Unnamed-code calculations with PBE guide the search. The target is a volume per atom of 15.96 Å³ for TiAl2 (Cmmm), within 0.04 Å³. We vary the biaxial strain in the (001) plane. The runs exist for -3.6, -2.4, -1.2 and 0 %, and for no other settings.

At -1.2 % the calculation gives 15.72 Å³. Here stretching a crystal usually gives it more volume. Our result is too low, so 0 % is the sensible next step. It yields 15.96 Å³. This lies within the tolerance of the target, so the search ends.